# Determination of the strain along [0001] under uniaxial stress at which SiC (P6_3mc) attains a given minimum direct gap

At what strain along [0001] under uniaxial stress does the minimum direct gap of SiC (P6_3mc) come to 4.386 eV? A result within 0.007 eV is accepted, and each run is made with HSE06 in Quantum ESPRESSO. All structures used here had been relaxed beforehand, with PBE. Calculations can be carried out at the following settings only: 0, +1, +2 and +3 %.

A first run is made at +2 %, and a value of 4.346 eV is obtained. The value falls short of the target, but one run does not show which way to go. A further run at +3 % is made, and 4.302 eV is obtained. From a linear estimate based on the last two results, the target should be reached near +1.1 %. The run is therefore made at +1 %, the closest setting available, and 4.390 eV is obtained. This is within the tolerance, and the search is ended.